### The pressure needed for a given density of Cu7Ag (P-6m2)

The aim is a density of 8.50 g/cm³ for Cu7Ag (P-6m2), within 0.04 g/cm³, by changing the pressure. Each setting was calculated with PET-OMat-S, using UPET. Since the calculations can only be done at 0, 3, 6, 9 and 12 GPa, the question really comes down to which of these settings gets closest.

The first run, at 9 GPa, gives 8.87 g/cm³. The current result is too high, and pressure raises the density. Putting those two together, the next setting to try was 3 GPa. It gave 8.50 g/cm³. This is close enough to the target of 8.50 g/cm³, and the search ends after two runs.